## Searching crystals that contain tin for a target effective electron mass

Using VASP with TPSS, we calculate the effective electron mass of 13 crystals that contain tin, one at a time, looking for a value of 0.371 mₑ within 0.020 mₑ. Each crystal structure was first relaxed with PBE, and the calculations were then performed on the relaxed structures. The following table gives the band gap for each candidate, as found in earlier calculations.

| candidate | structure | band gap (eV) |
|---|---|---|
| SiSnSe4 | P2 | 1.076 |
| Sr2ZrSnO6 | P4/mbm | 2.827 |
| ZrHf2SnO8 | Amm2 | 3.062 |
| AgSn2SbO6 | R3 | 1.622 |
| Hf6SiSnO16 | C2/m | 2.703 |
| HfSnPb2O6 | Pmm2 | 2.369 |
| SnO2 | P6_222 | 2.086 |
| Ba3ZrSnPbO9 | Amm2 | 0.905 |
| Si14GeSn | P-4m2 | 0.385 |
| Si4GeSnO12 | C2 | 3.885 |
| SiGe2SnO8 | P-1 | 1.603 |
| Cs2SnI6 | Fm-3m | 0.388 |
| BaTiSnPbO6 | P4_2/mmc | 2.805 |

Earlier results for crystals that contain tin show that those with a larger band gap mostly have a larger effective electron mass, and we use this to guide the choice.

The search begins with SiGe2SnO8, for which the result is 0.234 mₑ. The value lies below the target, and the next choice is therefore SnO2, with a larger band gap of 2.086 eV. Its result is 0.359 mₑ. That is within the tolerance, so the search ends here after two runs.